The task is to find the pressure that gives AlCu2Ag (R3m) a density of 8.24 g/cm³ within 0.02 g/cm³. Each run is a PBEsol calculation in VASP 6.6.1. Runs are restricted to the following settings: 0, 1.5, 3, 4.5 and 6 GPa.

The first run, at 1.5 GPa, gives 8.16 g/cm³. So far the value is too low. The next setting follows from the fact that pressure raises the density, which points to 4.5 GPa. Its result is 8.32 g/cm³. A straight line through the last two runs reaches the target at about 3.0 GPa. The nearest available setting is 3 GPa, which gives 8.24 g/cm³. That meets the target of 8.24 g/cm³: at 3 GPa the value is 8.24 g/cm³, after three runs in total.